# Search for the biaxial strain in the (11-20) plane that yields a target in-plane stress in Ag2Au3Pd4Sn3 (P-3m1)

This search addresses the biaxial strain in the (11-20) plane at which Ag2Au3Pd4Sn3 (P-3m1) attains an in-plane stress of -5.102 GPa (tolerance 0.400 GPa), using VASP at the PBEsol level. Runs could be performed at -2.4, -1.2, +1.2 and +2.4 % only.

The search is started at -1.2 %, where -2.182 GPa is obtained. The current value was too high. Given that more stretching needs more tensile stress, a run at -2.4 % was carried out, and -4.929 GPa was found. This result is within the tolerance, so the search was concluded.